The strain along [001] under uniaxial stress at which the uniaxial stress of AlN (rock salt) equals 4.322 GPa, to within 0.500 GPa, is found by calculations in the chgnet package with CHGNet 0.3.0+D3(BJ). The calculations are restricted to the settings -1.5, -0.75, +0.75 and +1.5 %.

The search begins at +0.75 %, where the value is 2.404 GPa. The last result is too low, and more stretching needs more tensile stress. Accordingly, +1.5 % is tried next. It yields 4.018 GPa. The result lies within the tolerance, and the search stops here, after two runs.